Runs with PBEsol in VASP are used to find the share of Ca replaced by Sr at which Ca3SbN (Pm-3m) reaches a Debye temperature of 349 K. A deviation of up to 6 K is accepted. Calculations can be done for 0, 33.3, 66.7 and 100 % and for no other setting.

The search begins with a run at 33.3 %, which gives 384 K. The value is above the target. The direction is not yet known, so a second run follows at 66.7 %. It gives 345 K. The result lies within the tolerance. No further runs are needed.